Using MACE-MPA-0 in MACE 0.3.16, I looked for the biaxial strain in the (110) plane that brings the in-plane stress of Ba2HfO4 (I4/mmm) to -2.3 GPa, to within 0.2 GPa. I should say that runs are possible at -1, -0.5, +0.5 and +1 % and at nothing in between.

The first run was at -0.5 %, with a result of -1.1 GPa.

The value so far is too high. Since more stretching needs more tensile stress, the next setting belongs on the side that corrects this, so I tried -1 %, which gives -2.3 GPa.

That meets the target within the tolerance, so there was no need to go further. In all, the search used two runs.